### Finding the pressure that gives TaC (rock salt) the right density

This search looks for the pressure that brings the density of TaC (rock salt) to 15.569 g/cm³, to within 0.030 g/cm³, using LDA in GPAW 26.7.0. Because runs can only be performed at 0, 4, 8, 12 and 16 GPa, the question comes down to choosing among these settings.

A first calculation at 12 GPa yields 15.407 g/cm³.

It is known that pressure raises the density. Since the value found so far is too low, the search shifts accordingly to 16 GPa, where the result is 15.556 g/cm³.

The result sits close enough to the target to count as a hit, and the search finishes after two runs.